Finding the strain along [001] under uniaxial stress that gives Ga3AlN4 (Cm) a target density

This search asks at which strain along [001] under uniaxial stress the density of Ga3AlN4 (Cm) reaches 5.270 g/cm³, within 0.007 g/cm³. SevenNet-0 calculations in SevenNet answer it. For this question, the data set offers runs at -3, -1.5, 0, +1.5 and +3 % and nowhere else.

Starting at 0 %, the calculation gives 5.301 g/cm³.

So far the result is too high. Because stretching a crystal usually lowers its density, the next run uses +3 % and obtains 5.229 g/cm³.

A linear estimate from the last two runs puts the target near +1.3 %. We run at +1.5 %, the closest setting available, and obtain 5.265 g/cm³.

That matches the target of 5.270 g/cm³ within the tolerance, and the search ends after three runs.